### Biaxial strain in the (11-20) plane and the volume per atom of Ti (hcp)

The aim is to find the biaxial strain in the (11-20) plane at which Ti (hcp) has a volume per atom of 16.548 Å³ within 0.010 Å³, using PBEsol calculations in VASP 6.6.1. Runs are available only at -0.5, 0, +0.5 and +1 %.

At 0 %, the starting point, the result is 16.629 Å³. The current value is too high, and stretching a crystal usually gives it more volume. This points to -0.5 % as the next setting. It gives 16.546 Å³. The search is complete after two runs, since this value is within the tolerance. Linear interpolation between the runs places the exact value of 16.548 Å³ at about -0.488 %.